The aim was to find the biaxial strain in the (001) plane at which the minimum direct gap of ZrO2 (P4_2/nmc) reached 3.70 eV, within 0.03 eV. This was done with PBE calculations in Quantum ESPRESSO. Runs were possible at 0, +1.2, +2.4 and +3.6 % and at no intermediate or further settings.

The first run, at +3.6 %, gave 3.47 eV.

Since the first run was at the limit of the range and gave too low a value, every remaining candidate lay on one side of it. The following run used +2.4 % and returned 3.71 eV.

This was within the tolerance, and the search ended there.

Interpolation between the runs put the setting for exactly 3.70 eV at about +2.45 %.